To find which of 12 crystals of space group Pmm2 that contain sulfur has a minimum direct gap within 0.05 eV of 2.37 eV, I calculated the candidates in turn with HSE06@PBE, using GPAW. All structures had been relaxed with r2SCAN first, and I used them as they were. For guidance I used the known mean atomic mass of each candidate, given in this table.

| candidate | mean atomic mass (u) |
|---|---|
| Be3HgSe2S2 | 56.2 |
| Mg2Cd2Te3S | 86.0 |
| Cd4TeSe2S | 95.9 |
| Mg3HgSe2S2 | 61.9 |
| Cd3HgSe2S2 | 95.0 |
| Pb8Se5S3 | 134.3 |
| Zn2Cd2Te2SeS | 90.2 |
| MgCdHg2S4 | 83.3 |
| Mg2ZnHgTe3S | 91.2 |
| TaNbS5 | 62.0 |
| Zn3HgSe2S2 | 77.3 |
| Mg2Hg2Te3S | 108.1 |

The choice was guided by earlier results on crystals of space group Pmm2 that contain sulfur: those with a higher mean atomic mass mostly have a smaller minimum direct gap. I began with MgCdHg2S4 and found a minimum direct gap of 1.61 eV. Too low. Next I took Be3HgSe2S2, whose mean atomic mass is lower (56.2 u), and got 2.40 eV. So this one fits, and I did not need to look further.